### Finding a given effective electron mass within crystals that contain boron

This search looks for an effective electron mass of 0.35 mₑ, within 0.02 mₑ, among 11 crystals that contain boron, calculating one candidate at a time with PBE+D3(BJ) in CP2K.

The band gap of every candidate is known from earlier calculations:

| candidate | band gap (eV) |
|---|---|
| BP (R-3m) | 0.826 |
| GaB5Sb3N3 (C2) | 0.475 |
| MgB2F8 (P-3m1) | 7.957 |
| AlB7As8 (Imm2) | 0.376 |
| SrAl2B2S7 (R32) | 2.400 |
| BaInBO3F2 (P-62c) | 3.540 |
| B2PN (P-4m2) | 0.536 |
| B2Te5 (I4/m) | 0.836 |
| B4PN3 (Pmm2) | 1.298 |
| InB5Sb3N3 (C2) | 0.481 |
| SrAl2B2Se7 (R32) | 1.836 |

For crystals that contain boron, earlier results show band gap and effective electron mass mostly rising together. A larger band gap therefore points to a larger effective electron mass.

For B2PN, the first candidate, the effective electron mass comes out as 0.29 mₑ.

Since the result lies below the target, B4PN3 comes next, with a larger band gap of 1.298 eV. Its value is 0.59 mₑ.

The last two results, joined by a straight line, place the target at a band gap of about 0.688 eV. BP, at 0.826 eV, is nearest and gives 0.35 mₑ.

This crystal is the one sought, and the search ends.